To find the biaxial strain in the (001) plane at which Al2AsP (P-4m2) has a volume per atom of 21.83 Å³ (within 0.03 Å³), I ran a series of r2SCAN calculations in VASP 6.6.1. Calculations can only be run at the following settings: -1, 0, +1 and +2 %.

At −1 %, the calculation gives 21.40 Å³.

Because stretching a crystal usually gives it more volume, and the current value is too low, the appropriate next step is +1 %. The run there gives 21.85 Å³.

That is close enough to the target of 21.83 Å³, and the search concludes after two runs.